Calculations with PBE in Quantum ESPRESSO 7.5 are used to find the biaxial strain in the (0001) plane at which NaNbS2 (P6_3/mmc) attains a density of 4.23 g/cm³, to within 0.01 g/cm³. Calculations are available only at the settings -2.25, -1.5, -0.75 and 0 %.

The opening run is made at 0 % and gives 4.14 g/cm³. It is known that stretching a crystal usually lowers its density. As the result so far is too low, the search moves to -0.75 %, where the value is 4.18 g/cm³.

A straight line through the last two runs reaches the target at about -1.69 %. The nearest available setting is -1.5 %, which gives 4.23 g/cm³. This is within the tolerance, and the search ends after three runs.